**The thickness of a film with (11-20) faces that gives MoSiC2 (R3m) a chosen mean nearest-neighbour distance**

At which thickness of a film with (11-20) faces does MoSiC2 (R3m) have a mean nearest-neighbour distance of 1.877 Å, to within 0.001 Å? We address this with PBEsol calculations in GPAW 26.7.0. Calculations could be carried out at 4.6, 6.2, 7.7 and 9.3 Å and at no other settings.

We begin at 4.6 Å. The result is 1.873 Å. Since the first setting lies at one end of the range, a result that is too low leaves only one side open. The search moves to 7.7 Å. This run gives 1.885 Å.

The results at 4.6 Å and 7.7 Å bracket the target. So 6.2 Å, which lies in between, is tried next. The result is 1.877 Å. This is close enough to the target value of 1.877 Å. The search therefore ends.